The aim was to identify the share of In replaced by Ga at which InS (single layer) has a lattice parameter a of 3.688 Å, within 0.010 Å. To this end, PET-OMat-S calculations were carried out with UPET 0.3.1. Runs can be performed only at the settings 0, 33.3, 50, 83.3 and 100 %, and no intermediate values are accessible.

At 100 %, a value of 3.634 Å was obtained. The first run was performed at an end of the range of settings and fell short of the target. The remaining candidates therefore lay on one side only, and the calculation was repeated with 83.3 %, giving 3.684 Å. This result agrees with the target within the tolerance, so that no further runs were required.